Calculations with PBEsol in VASP 6.6.1 are used to find the pressure at which the volume per atom of GeTeSe4 (Cmmm) equals 25.5 Å³ within 0.1 Å³. The available settings are 0, 1.5, 3 and 6 GPa. No other setting can be run.

A first run at 0 GPa yields 26.3 Å³. It is known that pressure lowers the volume per atom. Because the current value is too high, the next run used 1.5 GPa and obtained 25.7 Å³.

Still short of the target in the right direction, the search continues at 6 GPa. It gives 24.0 Å³. Since the target falls between the results at 1.5 GPa and 6 GPa, the next run is at 3 GPa, between them. It gives 25.0 Å³. The search ends without a match. The target of 25.5 Å³ lies between the results for 1.5 GPa and 3 GPa, which are adjacent settings, yet both miss the tolerance. Of the two, 1.5 GPa comes closest with 25.7 Å³. Linear interpolation puts the target near 1.9 GPa.

Taken together, the runs form the sequence shown in the table below, from first to last.

| pressure (GPa) | volume per atom (Å³) |
|---|---|
| 0 | 26.3 |
| 1.5 | 25.7 |
| 6 | 24.0 |
| 3 | 25.0 |